Locating a crystal with a given degree of spin polarisation near the Fermi level among crystals of space group P-4m2 that contain copper

Which of 9 crystals of space group P-4m2 that contain copper has a degree of spin polarisation near the Fermi level of 72.03 %, to within 0.80 %? The degree of spin polarisation near the Fermi level is calculated for one candidate at a time, with PBE in VASP 6.6.1. The table below lists the volume per atom of every candidate, taken from earlier calculations.

| candidate | volume per atom (Å³) |
|---|---|
| Fe2Co3Cu3 | 11.52 |
| Co4Ni3Cu | 11.02 |
| Fe2CuAuP2 | 13.93 |
| Fe2CuAuBi2 | 18.74 |
| La2CuRuSb4 | 25.49 |
| Fe2CuAuSb2 | 17.09 |
| Fe2CuAuAs2 | 15.19 |
| FeNi3CuPt3 | 13.07 |
| La2CoCuSb4 | 24.93 |

Earlier results for crystals of space group P-4m2 that contain copper show that those with a larger volume per atom mostly have a lower degree of spin polarisation near the Fermi level, and we use this to guide the choice.

We start with Fe2CuAuP2. Its degree of spin polarisation near the Fermi level is calculated to be 42.43 %.

Too low. A smaller volume per atom should help, so Co4Ni3Cu is next, with a volume per atom of 11.02 Å³. It gives 71.69 %.

That matches the target of 72.03 % within the tolerance, and the search is complete after two runs.